At which biaxial strain in the (001) plane does the density of NaLaRu2O6 (Amm2) reach 6.277 g/cm³, within 0.009 g/cm³? To answer this I ran calculations with MACE-MPA-0 in MACE 0.3.16. Please keep in mind that the runs are restricted to 0, +1, +2 and +3 %.

The starting point was +2 %, where the result was 6.216 g/cm³.

With the result too low, I relied on the fact that stretching a crystal usually lowers its density. That points towards +1 %, which gave 6.276 g/cm³.

As this is within the tolerance, no further runs were needed. The search took two runs in total.